At which strain along [001] under uniaxial stress does the density of Cs2InAgF6 (Fm-3m) reach 5.358 g/cm³, within 0.005 g/cm³? This is answered with r2SCAN calculations in VASP. Calculations can be carried out only at the following settings: -3, -1.5, 0, +1.5 and +3 %.

The search starts at 0 %, which gives 5.387 g/cm³.

At this stage the value is too high. Given that stretching a crystal usually lowers its density, +3 % is the setting to try next, and it gives 5.325 g/cm³.

A straight line through the last two runs reaches the target at about +1.4 %. The nearest available setting is +1.5 %, which gives 5.358 g/cm³.

This meets the target of 5.358 g/cm³ within the tolerance, and no further runs are needed after three runs.